**Selecting from point defects in crystals that contain titanium by defect formation energy**

Given 13 point defects in crystals that contain titanium, we look for one whose defect formation energy equals 2.09 eV within 0.20 eV, calculating candidates one by one with r2SCAN in VASP 6.6.1.

From earlier calculations, the candidates have the following outward shift of the neighbours:

| candidate | crystal structure | defect | mean outward shift of neighbours (Å) |
|---|---|---|---|
| TiVO3 | R3c | Ti vacancy, cell of 39 atoms | 0.19 |
| SrCaTi2O6 | I-42m | O vacancy (site 2 of 2), cell of 39 atoms | 0.08 |
| Hf3TiC4 | Pmmm | Hf vacancy (site 2 of 2), cell of 31 atoms | 0.08 |
| Ti5Te4 | I4/m | Te vacancy, cell of 26 atoms | 0.02 |
| Zr4HfTiSi4 | P4/m | Ti-on-Zr antisite, cell of 30 atoms | -0.05 |
| HfTiVN3 | P3m1 | Ti vacancy, cell of 23 atoms | 0.06 |
| HfTi3Ni4Si4 | P-43m | Ni-on-Ti antisite, cell of 24 atoms | -0.02 |
| TiO2 | Pbcn | O vacancy, cell of 23 atoms | 0.08 |
| HfTi2CN2 | P3m1 | Hf vacancy, cell of 23 atoms | 0.08 |
| Zr2TiN3 | P2/m | Ti vacancy, cell of 23 atoms | 0.15 |
| TiTaC2 | P4/mmm | Ti vacancy, cell of 31 atoms | 0.08 |
| BaTiO3 | Pm | O vacancy (next to 1 Ti), cell of 29 atoms | 0.31 |
| HfTiS4 | Pc | Ti-on-Hf antisite, cell of 24 atoms | -0.06 |

For point defects in crystals that contain titanium, earlier results indicate that the defect formation energy is mostly higher where the outward shift of the neighbours is larger. The choice of candidates follows this trend.

The first candidate is the Ti-on-Zr antisite in Zr4HfTiSi4. Its defect formation energy comes out as 0.54 eV. This is too low, so a crystal with a larger outward shift of the neighbours is tried next: the Te vacancy in Ti5Te4, whose outward shift of the neighbours is 0.02 Å. It gives 2.17 eV. Since this agrees with the target 2.09 eV, the crystal sought has been found.